### How the density of YOs2 (P6_3/mmc) depends on biaxial strain in the (0001) plane

We want the biaxial strain in the (0001) plane at which YOs2 (P6_3/mmc) has a density of 15.362 g/cm³, give or take 0.040 g/cm³. I used PBEsol in GPAW 26.7.0 to find it. I can only run it at -4.5, -3, -1.5 and 0 %.

I started at 0 %. That gives 14.877 g/cm³. Right now the value is too low. Since stretching a crystal usually lowers its density, I moved to −1.5 %. The value there is 15.085 g/cm³. A straight line through the last two runs reaches the target at about −3.5 %. The nearest available setting is −3 %, which gives 15.347 g/cm³. This one is within the tolerance. The search is finished.